Our target is a band gap of 2.2 eV for C (P6_3/mmc), within 0.1 eV. We vary the thickness of a hydrogen-capped film with (10-10) faces and calculate each setting with PBE in GPAW. Here the calculation accepts only a few settings, namely 4.4, 8.7, 13.1 and 17.4 Å.

We begin at 4.4 Å, which gives 2.5 eV. Our first choice is the setting at one end of the range, and the result is too high. Only one side is left to search. We continue with 8.7 Å, which gives 2.2 eV. This result meets the target within the tolerance, and the search ends.